The question considered here is the biaxial strain in the (0001) plane at which MgZnSe2 (P3m1) attains a phonon-limited hole mobility at 300 K in the strained plane of 51.5 cm²/(V s), with a tolerance of 1.0 cm²/(V s). Calculations with PBEsol, carried out in Quantum ESPRESSO, are used to answer it. The mobility also draws on other calculations: HSE06 bands from VASP, and GGA electron–phonon couplings from Quantum ESPRESSO. Calculations are available only at -1.5, -1, -0.5 and 0 %.

The search begins at 0 %, where the result is 42.7 cm²/(V s). A value that is too low at the very edge of the range leaves only one direction open. Accordingly, -1 % is tried next, with a result of 58.9 cm²/(V s). A linear estimate from the last two runs places the target at about -0.54 %. The run is made at -0.5 %, the nearest available setting, and gives 51.9 cm²/(V s). This lies within the tolerance, and no further runs are required.

The table below summarises every run described above, in the sequence in which it was performed.

| strain (%) | phonon-limited hole mobility at 300 K in the strained plane (cm²/(V s)) |
|---|---|
| 0 | 42.7 |
| -1 | 58.9 |
| -0.5 | 51.9 |